CsCaF3 (cubic perovskite): finding the right biaxial strain in the (001) plane for a target density

Goal for CsCaF3 (cubic perovskite): find the biaxial strain in the (001) plane at which its density reaches 3.974 g/cm³, within 0.009 g/cm³. We calculate this with PBE in GPAW. The available settings are limited to 0, +1, +2 and +3 %, and the answer must be sought among these.

First run at +1 %: 3.912 g/cm³. With the value too low and knowing that stretching a crystal usually lowers its density, we step over to 0 %. That run gives 3.970 g/cm³. This falls within the tolerance of the target, and the search ends after two runs.